**The Debye temperature of crystals of space group Pmm2 and the choice of a crystal**

The question is which of 13 crystals of space group Pmm2 has a Debye temperature of 581 K, within 20 K. The Debye temperature is calculated with PBEsol in VASP, one candidate at a time. The table below lists the volume per atom of every candidate, taken from earlier calculations.

| candidate | volume per atom (Å³) |
|---|---|
| Al3Ir | 14.35 |
| Al4Sb3P | 26.82 |
| ZrHfSeO3 | 15.57 |
| MgPbTeSe | 29.17 |
| Cu2AgPt | 13.86 |
| TaMoN2 | 10.29 |
| Si7Sn | 21.56 |
| Cu3Ir | 12.24 |
| TlCuSeS | 23.46 |
| TaNbN2 | 10.65 |
| Ga4Sb3P | 26.20 |
| In4Sb3P | 32.10 |
| Ta2WMoC4 | 10.78 |

For crystals of space group Pmm2, earlier results show that a larger volume per atom mostly goes with a lower Debye temperature, and this guides the choice.

First, TaNbN2 is calculated, giving 681 K. Since the result lies above the target, the next candidate should have a larger volume per atom. The choice is ZrHfSeO3 (15.57 Å³), giving 277 K. The last two results, joined by a straight line, point to a volume per atom of about 11.87 Å³. Of the remaining crystals, Cu3Ir, with 12.24 Å³, is closest and gives 306 K. This result is too low, so a crystal with a smaller volume per atom is taken next: Ta2WMoC4, with a volume per atom of 10.78 Å³. It gives 577 K. The result meets the target of 581 K within the tolerance, so this is the crystal sought.